At what thickness of a film with (11-20) faces is the mean nearest-neighbour distance of RuMo (WC type) 2.5185 Å, to within 0.0050 Å? We find out with PBEsol calculations in VASP. Runs are possible only at 4.1, 6.8, 9.6 and 12.3 Å.

The first try uses 12.3 Å and yields 2.6108 Å.

The first run sits at an end of the available range, and its value is too high. This leaves settings on one side only. The next run uses 6.8 Å and gives 2.5824 Å.

The step moves toward the target but stops short, so we go further, to 4.1 Å, and obtain 2.5187 Å.

The result is close enough to the target of 2.5185 Å. The search stops here.